Calculations with MACE-MPA-0 in MACE, one candidate at a time, look for a substitution energy of 0.8 eV within 0.2 eV among 10 point defects in crystals that contain nitrogen.

Each candidate's change in volume per atom is already known from earlier calculations:

```
candidate,crystal structure,defect,change in volume (%)
YSc3InN5,R3m,"Si-doped, cell of 30 atoms",3.823
Hf3TaNb2N6,P3m1,"Ti-doped, cell of 48 atoms",-0.723
Si3N4,I-43d,"Ge-doped, cell of 28 atoms",1.513
Si3GeSn2N8,Pm,"Bi-doped, cell of 28 atoms",7.024
Al2PN,P3m1,"Si-doped, cell of 36 atoms",-0.070
Sc2GaN3,P-3m1,"Cd-doped, cell of 24 atoms",3.527
Mg2SiSnN4,I-4,"Zn-doped, cell of 32 atoms",-0.359
Ti3Zn3N,Fd-3m,"C-doped, cell of 28 atoms",0.474
Hf4C3N,P4/mmm,"Cl-doped, +1.6% biaxial strain in the (001) plane, cell of 32 atoms",1.436
GaAl3N4,P3m1,"Ge-doped, cell of 32 atoms",0.539
```

The search is guided by earlier results for point defects in crystals that contain nitrogen: where the change in volume per atom is larger, the substitution energy is mostly higher as well. Candidate 1 is Ti-doped Hf3TaNb2N6, with a substitution energy of 0.0 eV. Since the target is undershot, the next candidate is C-doped Ti3Zn3N, whose change in volume per atom is larger at 0.474 %, and it returns 2.0 eV. A straight line through the last two results gives a change in volume per atom of about -0.244 %. The nearest candidate left, Zn-doped Mg2SiSnN4 with -0.359 %, gives 1.5 eV. The results and the search rule point to a change in volume per atom between -0.723 % and -0.359 %. No untried candidate falls inside that range, so the search stops here. The closest was Zn-doped Mg2SiSnN4, at 1.5 eV.